## Band gap screening of crystals that contain magnesium

We search 9 crystals that contain magnesium for a band gap of 4.192 eV within 0.200 eV, running PBE in VASP on one candidate after another. We already know the mean nearest-neighbour distance of each candidate from earlier calculations, listed here.

```
candidate           mean nearest-neighbour distance (Å)
LiMg2Zn (Heusler)                                 2.869
Mg3Al (Cu3Au type)                                3.097
MgIn4CdO8 (F-43m)                                 2.159
Mg4N (Pm-3m)                                      2.389
Mg3As2 (P-3m1)                                    2.687
La2MgCu2 (P4/mbm)                                 2.940
Mg2ZnPbTe4 (R3m)                                  2.811
Mg6CdSn (P4/mmm)                                  3.143
MgF2 (Pa-3)                                       2.042
```

Earlier results for crystals that contain magnesium show that a larger mean nearest-neighbour distance mostly goes with a smaller band gap. This guides the choice of the next candidate.

The search begins with LiMg2Zn. Its band gap comes out at 0.000 eV.

That is too low, so the next candidate has a smaller mean nearest-neighbour distance: MgF2, at 2.042 Å. It gives 6.693 eV.

From the last two results, a linear estimate gives a mean nearest-neighbour distance of about 2.351 Å. The closest candidate left is Mg4N (2.389 Å), which gives 0.000 eV.

The straight line through the two latest results hits the target near a mean nearest-neighbour distance of 2.172 Å. MgIn4CdO8, at 2.159 Å, is the nearest remaining choice and returns 1.319 eV.

After four runs, the search stops with no hit. The rule that guides it points to a mean nearest-neighbour distance from 2.042 Å to 2.159 Å, and the remaining candidates all lie outside that window. MgF2 comes closest, with 6.693 eV.